The lattice parameter a of WMoSe4 (single layer) is to reach 3.2188 Å, within 0.0050 Å, by choice of the share of Se replaced by S. Runs use MACE-MPA-0 in MACE 0.3.16. The available settings are limited to 0, 37.5, 62.5, 75 and 100 %.

The first run, at 37.5 %, gives 3.2650 Å. Too high, with no direction known from one run. A second run at 0 % yields 3.3085 Å. A linear estimate through the last two results gives about 77 %. Nearest available is 75 %: 3.2222 Å. This meets the target within the tolerance. The search ends after three runs.

All runs described above are listed below in the order in which they were made.

| share replaced (%) | a (Å) |
|---|---|
| 37.5 | 3.2650 |
| 0 | 3.3085 |
| 75 | 3.2222 |